The band gap of GaInSeS (R3m) is to reach 0.44 eV, within 0.07 eV, by choice of the number of layers. Runs use PBE+D3(BJ) in GPAW. Runs are possible only at the following settings: 1, 2, 3 and 4 layers.

Starting at 2 layers gives 1.26 eV.

Too high, with no direction known from one run. A second run at 3 layers yields 0.83 eV.

The step moved toward the target but fell short. At 4 layers the result is 0.44 eV.

That is close enough to the target, so the search stops here.